Using PBEsol in GPAW 26.7.0, we calculate the band gap of 12 crystals that contain zinc one at a time until we find one at 1.84 eV, within 0.07 eV.

For each candidate we already know the mean atomic mass, as shown below.

```
candidate,mean atomic mass (u)
ZnO (zinc blende),41
ZnGa2Te2Se2 (C2),88
MgZnO2 (C2),30
ZnAlAsS (R3m),50
MgZn4CdO6 (R3),41
ZnSnSb2 (R3m),107
ScZn4 (I4/mmm),61
Mg2Zn2TeS3 (Amm2),50
ZnSnSe2 (P3m1),86
Sc2ZnAl (Heusler),46
Zn2BeSeS2 (P3m1),47
Mg2Zn5O7 (Cm),35
```

Among crystals that contain zinc, a higher mean atomic mass has mostly gone together with a smaller band gap in earlier results. That trend helps decide which candidate to try next.

The first candidate is Mg2Zn5O7, and its band gap comes out as 1.24 eV. That is too low, so the next candidate should have a lower mean atomic mass. We chose MgZnO2, whose mean atomic mass is 30 u, and it gives 1.84 eV. The result lies close enough to 1.84 eV, which makes this crystal the one we wanted. The search ended after two runs.